### Matching a target change in volume per atom within a set of point defects in crystals that contain oxygen

A search is made among 9 point defects in crystals that contain oxygen for a change in volume per atom of 3.845 %, within 0.200 %. One candidate at a time is calculated, with PBEsol in Quantum ESPRESSO.

Values of distance to the site's neighbours from earlier calculations are given for each candidate in the table below.

| candidate | crystal structure | defect | mean distance to neighbours (Å) |
|---|---|---|---|
| Sr2Cu3Br2O4 | I4/mmm | 25% N | 1.8432 |
| ScAl2GaO6 | R3 | Ge-doped, cell of 40 atoms | 2.0554 |
| WGe2SnO8 | Cmm2 | Ga-doped, cell of 24 atoms | 1.9951 |
| Ca3SiO5 | R3m | Cl-doped, cell of 27 atoms | 2.5750 |
| LiInO | P4/mmm | 12.5% Mg, −1.5% biaxial strain in the (001) plane | 2.0312 |
| AlAgO2 | P6_3/mmc | 25% Hg, +1% biaxial strain in the (0001) plane | 2.2753 |
| Li3NbO4 | I-43m | P-doped, cell of 32 atoms | 2.4315 |
| BaTi2As2O | P4/mmm | Cl-doped, cell of 24 atoms | 2.3569 |
| Bi2SO2 | I4/mmm | P-doped, cell of 25 atoms | 2.5867 |

The choice was guided by earlier results for point defects in crystals that contain oxygen: where the distance to the site's neighbours is larger, the change in volume per atom is mostly larger as well. For Ga-doped WGe2SnO8, taken first, the change in volume per atom is 0.120 %. To bring the result up, P-doped Li3NbO4 is calculated next, with a larger distance to the site's neighbours of 2.4315 Å. It gives 5.956 %. The last two results, joined by a straight line, point to a distance to the site's neighbours of about 2.2736 Å. Nearest among those left is AlAgO2 with 25% Hg (2.2753 Å), which gives 3.976 %. This crystal is the one sought, and the search ends.